This section traces a search for the pressure at which the lattice parameter c of W3MoO12 (Pmm2) equals 3.8271 Å, within 0.0050 Å, based on PBEsol calculations performed in VASP 6.6.1. No settings other than 0, 4, 8 and 12 GPa were considered in the runs.

The search opens with a run at 0 GPa, which gives 3.9367 Å. The current value is too high, and the physics offers a clear guide here: pressure usually shortens the lattice parameters. Following this, the search turns to 4 GPa, where the value is 3.8888 Å.

A straight line through the last two runs reaches the target at about 9.2 GPa. The nearest available setting is 8 GPa, which gives 3.8552 Å. Fitting a straight line to the last two results gives an estimate of about 11.3 GPa. The nearest available choice is 12 GPa, where the calculation returns 3.8292 Å. This meets the target of 3.8271 Å within the tolerance, which concludes the search after four runs.